PET-OMat-S+D3(BJ) calculations in UPET 0.3.1, done one candidate at a time, are used to find which of 10 crystals that contain zirconium has a Young's modulus within 7 GPa of 50 GPa. Earlier calculations provide the volume per atom of all candidates, listed here.

| candidate | volume per atom (Å³) |
|---|---|
| Li2ZrSeO6 (R3) | 9.981 |
| ZrSO (P2_13) | 15.396 |
| Zr3Ge3N8 (Imm2) | 12.194 |
| BaZr2PbO6 (P4/mmm) | 14.684 |
| ZrTi3N4Cl4 (Cmm2) | 17.160 |
| ZrPtGe (half-Heusler) | 19.339 |
| Zr2HfSeS5 (P3m1) | 22.158 |
| Cs4ZrHfBr12 (R-3m) | 35.810 |
| ZrSn4S10 (P-3m1) | 22.447 |
| ZrPtSe4 (P2/m) | 22.572 |

For crystals that contain zirconium, earlier results suggest that the Young's modulus is mostly lower where the volume per atom is larger. We use this as a guide.

1. First, BaZr2PbO6 is calculated, with a result of 217 GPa.
2. This is too high, so we move to a crystal with a larger volume per atom: Cs4ZrHfBr12, with 35.810 Å³. It gives 15 GPa.
3. Since the result is below the target, the next candidate should have a smaller volume per atom. We choose ZrPtSe4 (22.572 Å³), which gives 48 GPa.

This matches the target of 50 GPa within the tolerance, so this crystal is the one we were looking for, found after three runs.